# A wanted lattice parameter a for CdTe (zinc blende): finding the right share of Cd replaced by Zn

At which share of Cd replaced by Zn does the lattice parameter a of CdTe (zinc blende) come to 6.616 Å, within 0.020 Å? This is found out here by a series of calculations with PBE, carried out in VASP. Runs are restricted to a fixed set of settings, namely 0, 25, 50, 75 and 100 %.

A value of 6.291 Å is found in the first run, which is made at 75 %. The result is too low, but with only one run it is not known which way the setting should be changed. A second run is therefore made at 25 %, and 6.508 Å is obtained. A linear estimate from the last two runs puts the target at about 0 %. Since the nearest setting that can be used is 0 %, the next run is made there. It gives 6.619 Å. The result is close enough to the target, 6.616 Å, and no further runs are needed. In total, three runs were made.